# Crystals of space group Cmmm that contain oxygen with a chosen mean nearest-neighbour distance

Search among 13 crystals of space group Cmmm that contain oxygen for a mean nearest-neighbour distance of 1.826 Å, within 0.020 Å. Each mean nearest-neighbour distance is calculated separately, with PBE in CP2K. The table gives the mean atomic mass, known for all candidates.

\begin{tabular}{lr}
\hline
candidate & mean atomic mass (u) \\
\hline
SiPbO4 & 50 \\
W2TeO9 & 53 \\
TiGe2SnO8 & 37 \\
WMoO4 & 57 \\
ScNbO4 & 34 \\
InSbS2O2 & 55 \\
InSbSe2O2 & 71 \\
HfGe2SnO8 & 48 \\
InSbTe2O2 & 87 \\
RhIr3O8 & 67 \\
SiGeSn2O8 & 39 \\
Cr2MoO9 & 29 \\
LaTaO4 & 64 \\
\hline
\end{tabular}

Earlier results for crystals of space group Cmmm that contain oxygen show a trend. Those with a higher mean atomic mass mostly have a larger mean nearest-neighbour distance. This guides the choice.

The search begins with InSbS2O2, whose mean nearest-neighbour distance is 2.249 Å.

The result is above the target. So the next pick is Cr2MoO9, with a lower mean atomic mass of 29 u. It gives 1.825 Å.

This crystal matches the target 1.826 Å. The search stops after two runs.